At which biaxial strain in the (0001) plane does the mean nearest-neighbour distance of Ge2PbSe3 (P-3m1) come to 2.901 Å, within 0.002 Å? Calculations with PBE in VASP 6.6.1 answer this. Runs are available only at the following settings: -0.8, 0, +0.8 and +1.6 %.

At 0 %, the starting point, the result is 2.890 Å. Going to +0.8 % is the natural next step, because the value is too low and stretching a crystal usually moves its atoms apart. The run at +0.8 % gives 2.900 Å. That falls within the tolerance, which completes the search in two runs.